Finding the biaxial strain in the (001) plane that gives Si2GeSn3N8 (C2) a chosen mean nearest-neighbour distance

The task: find the biaxial strain in the (001) plane at which the mean nearest-neighbour distance of Si2GeSn3N8 (C2) comes to 1.830 Å, within 0.001 Å. The runs use SevenNet-l3i5 in SevenNet. The choice of settings is fixed. Calculations can be done at -1.5, -0.75, 0, +0.75 and +1.5 %, and at no other values.

The first run, at 0 %, gives 1.826 Å. Here the result is too low. It is known that stretching a crystal usually moves its atoms apart. Following this, we try +0.75 %. It yields 1.829 Å. That is close enough to 1.830 Å. The search stops after two runs.